This search goes through 13 crystals of four elements one at a time, calculating the minimum direct gap with evGW0@r2SCAN in VASP, until one reaches 4.3 eV within 0.2 eV. Before these calculations, all structures were relaxed with r2SCAN.

Each candidate's mean atomic mass is already on hand and is given in the table below.

```
candidate   structure  mean atomic mass (u)
Sc2In2N3F3         C2                  41.9
GaCu2BSe4         I-4                  65.4
CaCdC2O6          R-3                  27.3
Sc2AlGaN4         I-4                  30.3
Al3In2As4P       Imm2                  64.1
ZnAg2SnS4        Ama2                  66.0
K2TaNbO6        Fm-3m                  44.8
AlCu2BSe4         I-4                  60.1
GaInCdO4          R3m                  51.6
BaHfAl2O6      P4/mmm                  46.6
InCu2BSe4         I-4                  71.1
Ca3HfSnO7        I4mm                  44.1
TlCu2BSe4         I-4                  82.3
```

Earlier results for crystals of four elements show that those with a higher mean atomic mass mostly have a smaller minimum direct gap, which guides the choice here.

1. Starting with GaInCdO4: 2.0 eV.
2. Since that is too low, CaCdC2O6 is run next for its lower mean atomic mass (27.3 u). It gives 7.5 eV.
3. A straight line through the last two results puts the target at a mean atomic mass of about 41.4 u. Of those left, Sc2In2N3F3 (41.9 u) is nearest, and it gives 3.3 eV.
4. That is too low, so a crystal with a lower mean atomic mass is next: Sc2AlGaN4, whose mean atomic mass is 30.3 u. It gives 4.3 eV.

This is the crystal we were looking for, so the search stops here.